Searching films that contain copper for a target work function

We search 13 films that contain copper for one with a work function of 4.72 eV, within 0.04 eV, computing candidates one by one with PBE in Quantum ESPRESSO. From earlier calculations, the mean nearest-neighbour distance of every candidate is already known:

| candidate | crystal structure | film | mean nearest-neighbour distance (Å) |
|---|---|---|---|
| MgTiCu2(110) | P4/mmm | 8.8 Å | 2.57 |
| CoCuSiGe(010) | Pmn2_1 | 11.3 Å | 2.34 |
| MgCuAs(001) | P4/nmm | 19.0 Å | 2.63 |
| Co2Cu5Pt7(11-20) | – | 10 Å, Co at the surface | 2.59 |
| InCuO2(10-10) | R-3m | 6.8 Å | 1.89 |
| Ni2CuSn(001) | Cmcm | 6.5 Å | 2.57 |
| Al2CuAg2(001) | – | 9 Å, Ag at the surface | 2.65 |
| CuAu(110) | P4/mmm | 6.1 Å | 2.70 |
| CuRh(11-20) | WC type | 5.3 Å | 2.55 |
| NiCuIrRu(110) | Pmm2 | 6.5 Å | 2.55 |
| NiCuAgSn(110) | F-43m | 8.9 Å | 2.63 |
| Al3CuAg(11-20) | P3m1 | 6.4 Å | 2.56 |
| CoNi2Cu3(110) | Pmmm | 8.2 Å | 2.47 |

For films that contain copper, earlier results mostly pair a larger mean nearest-neighbour distance with a smaller work function. Candidates are picked with this in mind.

The first candidate is InCuO2(10-10), with a work function of 5.61 eV.

Above target, so we choose a larger mean nearest-neighbour distance. CoCuSiGe(010) (2.34 Å) gives 4.73 eV.

Here the search ends, since this is the crystal that was looked for.